### Finding the strain along [110] under uniaxial stress at which NaBr (rock salt) reaches a target uniaxial stress

Question: at which strain along [110] under uniaxial stress does the uniaxial stress of NaBr (rock salt) reach 0.447 GPa, within 0.060 GPa? Calculations with LDA in CP2K answer it. Runs are possible only at -2, -1, +1 and +2 %.

Starting at +2 %, the calculation returns 0.638 GPa.

Because more stretching needs more tensile stress, a value that is too high calls for a step toward +1 %. That run yields 0.323 GPa. The search ends without a match. The target of 0.447 GPa lies between the results for +1 % and +2 %, two neighbouring settings, yet both miss by more than the tolerance. +1 % comes closest and gives 0.323 GPa. Linear interpolation puts the target at about +1.4 %.